### Matching a required net spin moment per atom within a set of crystals that contain iron

Among 9 crystals that contain iron, I look for a net spin moment per atom of 0.62 μB within 0.04 μB. Each candidate is calculated in turn with LAK in VASP. For the crystal structures, I relied on a prior relaxation performed with r2SCAN.

The density of states near the Fermi level of each candidate is known from earlier calculations and is listed in the table below.

```
candidate         structure  DOS within 0.2 eV of the Fermi level (states/eV per atom)
Fe4AsC2Cl             P-6m2                                                       0.51
FeRuBi2O6                Cm                                                       0.22
ThFe2                I4/mmm                                                       1.00
MnFeBi2O6               R-3                                                       0.30
FeRuBi2O6              C2/m                                                       0.27
BiFeO3     cubic perovskite                                                       0.31
Sr2TaFeO6            P4/mmm                                                       0.11
Fe2B                 I4/mcm                                                       0.44
La2TiFeO6             Fm-3m                                                       0.25
```

Among crystals that contain iron, a higher density of states near the Fermi level has mostly gone with a larger net spin moment per atom in earlier results, and I rely on this to choose among the candidates.

1. ThFe2 is calculated first and gives 1.39 μB.
2. With the result above the target, I move to Fe4AsC2Cl, whose density of states near the Fermi level of 0.51 states/eV per atom is lower. The calculation gives 0.96 μB.
3. Drawing a straight line through the two most recent results, I place the target at a density of states near the Fermi level of about 0.12 states/eV per atom. Among those left, Sr2TaFeO6 (0.11 states/eV per atom) lies nearest and gives 0.49 μB.
4. A linear estimate from the last two points gives a density of states near the Fermi level of about 0.22 states/eV per atom. I therefore calculate FeRuBi2O6 (Cm), with 0.22 states/eV per atom the closest remaining, and get 0.60 μB.

I therefore take this crystal as the one I was looking for, since its result meets the target within the tolerance. In total I made four runs.